For YClO (P4/nmm), we look for the share of Cl replaced by Br at which the volume per atom comes to 20.483 Å³, allowing 0.300 Å³ either way. We use SevenNet-0 in SevenNet 0.13.0 for each calculation. The available settings are 0, 25, 50, 75 and 100 %, and runs can only be done at these values.

We start at 0 % and get 17.369 Å³.

Here is what we know so far: the first run used the end of the range, and its value is too low. The remaining settings all lie on one side of it. Trying 50 % next, we get 22.537 Å³.

If we draw a straight line through the last two results, it hits the target at about 30 %. We run the nearest available setting, 25 %, and get 20.302 Å³.

This falls within the tolerance, so the search is finished.